### Setting the volume per atom of NaScF4 (P-6) through the biaxial strain in the (11-20) plane

The question here is at which biaxial strain in the (11-20) plane the volume per atom of NaScF4 (P-6) reaches 11.082 Å³, within 0.020 Å³. I answered it with PET-OMat-S calculations in UPET. Keep in mind that we can run it at -1, 0, +1 and +2 %, and at no other setting.

The first run was at +1 %, with a result of 11.126 Å³. Up to now the value is too high. It is known that stretching a crystal usually gives it more volume. Following that, the search moves on to -1 %, where the result is 10.953 Å³. The target is between what -1 % and +1 % gave, so I chose 0 % in between. That gave 11.032 Å³. Neither 0 % nor +1 % gives a result within the tolerance, although they are neighbouring settings and 11.082 Å³ lies between their results. Of the two, +1 % comes closest, at 11.126 Å³. Drawing a straight line between the two results puts the target at about +0.5 %.